The task is to find which of 14 crystals of three elements has a bulk modulus of 36.6 GPa, within 7.0 GPa. For this, the bulk modulus of one candidate after another is calculated with PET-OMAD-S+D3(BJ), using UPET.

Earlier calculations have provided the volume per atom of all candidates. They are collected in the following table.

```
candidate,structure,volume per atom (Å³)
HfSiC2,P6_3mc,12.8
GaAlAs2,P-4m2,22.1
Sc6GaN7,R-3m,10.6
Sc3AlN4,Pm-3m,10.3
Si7SnC8,Pm,10.8
BaSeS,Cc,28.8
Ga4InN5,I-4m2,11.9
WMo3S8,Pmm2,16.3
InSb3S6,R3m,21.9
ScInN2,I4_1/amd,11.6
Ga5In3N8,P3m1,12.7
AlGa2Sb3,C222_1,27.7
Mg4AsCl5,P-62m,23.9
GaAlN2,R-3m,8.7
```

In earlier results for crystals of three elements, crystals with a larger volume per atom mostly showed a lower bulk modulus. Candidates are therefore picked with this trend in mind.

The first candidate is Si7SnC8, for which a bulk modulus of 208.4 GPa is obtained.

A larger volume per atom should bring the value down, so Mg4AsCl5 is chosen, with 23.9 Å³. Its result is 38.5 GPa.

The target, 36.6 GPa, is met within the tolerance, so the search ends with this crystal after two runs.